Goal: find the biaxial strain in the (0001) plane at which the volume per atom of C (R-3m) reaches 8.442 Å³, within 0.030 Å³. Calculations with vdW-DF3-opt2 in Quantum ESPRESSO. The available settings are -3.6, -2.4, -1.2 and 0 %, and no others can be run.

At 0 % the result is 8.655 Å³. As stretching a crystal usually gives it more volume, a value that is too high calls for a step toward -2.4 %. That run gives 8.205 Å³. A straight line through the last two runs reaches the target near -1.1 %. Nearest available setting -1.2 % gives 8.428 Å³. That meets the target of 8.442 Å³ within tolerance. Search closed after three runs.